The aim is to find the share of Ge replaced by Zn at which Ni3Ge (Cu3Au type) has a density of states near the Fermi level of 0.89 states/eV per atom, to within 0.02 states/eV per atom. I use BEEF-vdW in VASP 6.6.1. Before these calculations, all structures were relaxed with PBEsol. Runs are available at 0, 25, 50, 75 and 100 % and at no other settings.

The first run, at 100 %, gives 1.12 states/eV per atom. My first run used the setting at one end of the range, and its result came out too high. That leaves only settings on one side, so I ran 75 % next, which gives 1.05 states/eV per atom. A linear estimate from the two latest runs gives about 18 %. The closest setting I can use is 25 %. It gives 0.90 states/eV per atom. It matches the target of 0.89 states/eV per atom within the tolerance. Search complete.